This search covers 8 films that contain antimony and targets an ionisation energy of 4.807 eV within 0.040 eV. The ionisation energy is calculated for each candidate in turn, with PBE in CP2K. The geometries used here come from earlier relaxations with PBEsol. Earlier calculations give the band gap of each candidate, listed below.

```
candidate	crystal structure	film	band gap (eV)
In5SbAs2P2(100)	I-4m2	8.6 Å	0.724
AlGaInSb3(100)	Imm2	11.1 Å	0.490
Al2SbP(11-20)	P3m1	4.1 Å	1.705
Al5Sb2P3(100)	I-4m2	8.1 Å	0.612
Al2Ga3Sb4As(100)	Imm2	8.6 Å	0.536
GaInSb2(11-20)	P3m1	6.7 Å	0.486
Al4GaSb2P3(11-20)	R3m	4.1 Å	1.740
Al2GaSb3(11-20)	P3m1	8.7 Å	0.661
```

For films that contain antimony, earlier results suggest that the ionisation energy is mostly higher where the band gap is larger, and the search follows this trend.

AlGaInSb3(100) comes first, and its ionisation energy is 4.588 eV. Since the value falls short, we try In5SbAs2P2(100), whose band gap is larger at 0.724 eV. It gives 4.669 eV. The value is too low, and Al2SbP(11-20), having a larger band gap of 1.705 eV, is therefore examined. It gives 5.595 eV. The search ends without a hit. Going by the results so far and the rule we followed, the band gap of the wanted crystal should lie between 0.724 eV and 1.705 eV. None of the untried candidates meets this. For reference, the nearest result was 4.669 eV, for In5SbAs2P2(100).